This page records a search among 15 films with (110) faces for an ionisation energy of 6.5 eV (tolerance 0.1 eV). Each candidate was calculated individually with WC as implemented in GPAW 26.7.0. All calculations start from structures relaxed with r2SCAN.

Earlier calculations provide the band gap for every candidate, as given in the following table.

| candidate | crystal structure | film | band gap (eV) |
|---|---|---|---|
| Ga3AsN2(110) | Cmc2_1 | 10.3 Å | 1.19 |
| GaAs(110) | zinc blende | 8.0 Å | 0.98 |
| ScAsO4(110) | I4_1/amd | 9.5 Å | 3.49 |
| CsTlICl(110) | P4mm | 3.4 Å | 2.95 |
| PbSe(110) | rock salt | 8.6 Å | 1.06 |
| Mg2Si(110) | antifluorite | 9.0 Å | 0.47 |
| BeS(110) | zinc blende | 15.5 Å | 4.20 |
| Ga2InP3(110) | Cmc2_1 | 3.9 Å | 2.19 |
| LiSi2N3(110) | Cmc2_1 | 13.8 Å | 3.71 |
| TiO2(110) | I4_1/amd | 6.7 Å | 2.20 |
| GaCuS2(110) | I-42d | 7.5 Å | 1.46 |
| Al4CO4(110) | Cmc2_1 | 9.6 Å | 0.21 |
| TiSnS4(110) | Imma | 5.0 Å | 0.87 |
| Si(110) | Ia-3 | 9.3 Å, H-capped | 0.57 |
| BeSiAs2(110) | I-42d | 15.1 Å | 0.38 |

In earlier results for films with (110) faces, crystals with a larger band gap have mostly shown a higher ionisation energy. This observation is used to choose among the candidates. The value obtained for LiSi2N3(110), the starting candidate, is 5.5 eV. The next candidate is BeS(110), selected for its larger band gap of 4.20 eV, since the previous value was too low. Its result is 6.4 eV. The result falls within the tolerance, so this crystal is the one that was looked for, and the search ends after two runs.